Which of 10 crystals of two elements has a density of 4.2 g/cm³, within 0.3 g/cm³? The density is calculated for one candidate at a time with PBE in VASP. Known values of mean atomic mass for the candidates are as follows.

| candidate | structure | mean atomic mass (u) |
|---|---|---|
| ZnS | Immm | 48.7 |
| AlC | Cmmm | 19.5 |
| GaTl2 | P6/mmm | 159.5 |
| Rb4Sb | Im-3m | 92.7 |
| SiP5 | R-3m | 30.5 |
| LiC2 | Cmmm | 10.3 |
| BaY | Fd-3m | 113.1 |
| Y2Fe | P6/mmm | 77.9 |
| Ta2Ru | antifluorite | 154.3 |
| Nb2B | R-3m | 65.5 |

Candidates are selected according to a trend among crystals of two elements: earlier results show that a higher mean atomic mass mostly goes with a higher density.

Calculation begins with GaTl2, whose density is 9.3 g/cm³.

The value is too high. Y2Fe is calculated next, because its mean atomic mass of 77.9 u is lower. The result is 5.6 g/cm³.

A straight line through the last two results puts the target at a mean atomic mass of about 47.0 u. Of those left, ZnS comes nearest (48.7 u) and gives 4.5 g/cm³.

The search ends here, as this crystal fulfils the requirement.